## Selection of crystals of space group I-4m2 that contain nitrogen by estimated Vickers hardness

The question was which of 9 crystals of space group I-4m2 that contain nitrogen had an estimated Vickers hardness of 15.64 GPa, within 0.40 GPa. The estimated Vickers hardness was calculated for one candidate at a time with PET-OMAD-S in UPET. The bulk modulus of each candidate, known from earlier calculations, was as follows.

<table>
<tr><th>candidate</th><th>bulk modulus (GPa)</th></tr>
<tr><td>In3P2N</td><td>81.53</td></tr>
<tr><td>Al3PN2</td><td>143.73</td></tr>
<tr><td>Al2GaN3</td><td>190.29</td></tr>
<tr><td>Ga3As2N</td><td>88.82</td></tr>
<tr><td>In3As2N</td><td>71.38</td></tr>
<tr><td>AlGa2N3</td><td>185.42</td></tr>
<tr><td>Ga3AsN2</td><td>123.10</td></tr>
<tr><td>Al3As2N</td><td>91.40</td></tr>
<tr><td>AlGa2As2N</td><td>88.52</td></tr>
</table>

The choice of candidates followed earlier results for crystals of space group I-4m2 that contain nitrogen, in which a higher bulk modulus mostly came with a higher estimated Vickers hardness.

First, Ga3AsN2 was taken, giving an estimated Vickers hardness of 7.81 GPa.

To raise the value, Al2GaN3 was calculated next, its bulk modulus being 190.29 GPa and thus higher. The result was 16.48 GPa.

A straight line through the last two results put the target at a bulk modulus of about 183.78 GPa. Of the remaining candidates, AlGa2N3 came nearest, at 185.42 GPa, and it gave 15.66 GPa.

As this crystal met the target of 15.64 GPa, it was taken as the result of the search.